Out of 10 crystals of three elements, which one has a minimum direct gap of 5.207 eV (within 0.300 eV)? To find out, we calculated the minimum direct gap for the candidates one after the other, using HSE03 in the unnamed code. The geometries were relaxed first, using PBEsol, and then kept fixed for these calculations.

We already have the mean atomic mass for all candidates. It is given in the following table.

```json
[
  {"candidate": "Ca2GeO4 (P-3m1)", "mean atomic mass (u)": 30.97},
  {"candidate": "LuSc4N5 (I4/m)", "mean atomic mass (u)": 42.48},
  {"candidate": "LuSc2F9 (Cmmm)", "mean atomic mass (u)": 36.32},
  {"candidate": "NbSbO4 (Cmmm)", "mean atomic mass (u)": 46.44},
  {"candidate": "AlBiO3 (R-3)", "mean atomic mass (u)": 56.79},
  {"candidate": "HfSnO4 (F-43m)", "mean atomic mass (u)": 60.20},
  {"candidate": "Mg6As3P (R-3m)", "mean atomic mass (u)": 40.16},
  {"candidate": "BaCa2F6 (P-3m1)", "mean atomic mass (u)": 36.83},
  {"candidate": "Ru2SiGe (P2_1)", "mean atomic mass (u)": 75.71},
  {"candidate": "AlIn2As3 (P3m1)", "mean atomic mass (u)": 80.23}
]
```

To pick candidates, we used a trend from earlier results for crystals of three elements. There, a higher mean atomic mass mostly comes with a smaller minimum direct gap. First we calculated LuSc4N5: 1.483 eV. This is too low, so next we tried a crystal with a lower mean atomic mass: Ca2GeO4, whose mean atomic mass is 30.97 u. It gives 5.109 eV. This crystal fits the target of 5.207 eV, and the search ends after two runs.